### Matching a wanted minimum direct gap among crystals of space group P2_1/c that contain sulfur

We search 8 crystals of space group P2_1/c that contain sulfur for a minimum direct gap of 1.877 eV, allowing a deviation of 0.080 eV. The calculations, one candidate at a time, use PBE in Quantum ESPRESSO.

The following table shows the known mean atomic mass of all candidates.

```
candidate,mean atomic mass (u)
Li2SO4,16
MgBeS4,27
BaBeS4,46
CaBeS4,30
SnPS3,49
LaAgTeS,102
K3GaS3,40
SrBeS4,37
```

We can guide the search with a trend seen in earlier results for crystals of space group P2_1/c that contain sulfur: where the mean atomic mass is higher, the minimum direct gap is mostly smaller.

We begin the search with LaAgTeS, obtaining a minimum direct gap of 0.706 eV.

That falls short of the target, so we move to SnPS3, which has a lower mean atomic mass of 49 u. The calculation gives 1.891 eV.

The search among the crystals is complete, since this one meets the target of 1.877 eV.